Sought is the pressure at which Si (P6_3/mmc) has a band gap of 0.405 eV (within 0.009 eV). Calculations with PBE in VASP 6.6.1 are used for this. Runs may be carried out at 0, 2, 4 and 8 GPa, and at no other settings.

At 0 GPa, a value of 0.452 eV is found in the first run. Too high a value was returned by the first run, made at an extreme setting. This left settings on a single side, of which 4 GPa was taken next. It gave 0.361 eV. The last two runs are joined by a straight line, which meets the target at about 2.1 GPa. The nearest setting, 2 GPa, gives 0.405 eV. The target of 0.405 eV is met at 2 GPa, with 0.405 eV. Three runs were needed.

For reference, all runs are collected below in the order in which they were made.

```
pressure (GPa)  band gap (eV)
0                       0.452
4                       0.361
2                       0.405
```